## Matching a prescribed volume per atom within a set of crystals of four elements

Which of 12 crystals of four elements has a volume per atom of 23.899 Å³, within 0.800 Å³, is settled here by calculating the candidates one after another with HSE06 in VASP 6.6.1.

Each candidate's mean atomic mass is known in advance, as the following table shows.

| candidate | mean atomic mass (u) |
|---|---|
| MgBeHg2Te4 (P3m1) | 118 |
| GaHgSbS (R3m) | 106 |
| Cd4TeSeS2 (Cm) | 90 |
| Ga2CdSiAs4 (I-42m) | 72 |
| Ba2LaRuO6 (P-1) | 61 |
| ZnIn2Se2S2 (Cmm2) | 74 |
| AlCoNO (Pmc2_1) | 29 |
| Be2SiSnSb4 (I-4) | 81 |
| Be2GaCuS4 (I-42m) | 35 |
| ZnAg2SiS4 (I-4) | 55 |
| BaGe2PbO6 (Fm-3m) | 59 |
| SnPbTeSe (Pc) | 133 |

As earlier results for crystals of four elements show, those with a higher mean atomic mass tend to have a larger volume per atom, which serves as a guide in choosing candidates.

Starting with Be2SiSnSb4, the calculation gives 26.083 Å³.

Too high a result points to a lower mean atomic mass, and Ga2CdSiAs4, at 72 u, is calculated next, yielding 23.446 Å³.

Since the result is close enough to the target of 23.899 Å³, this is the crystal sought, found after two runs.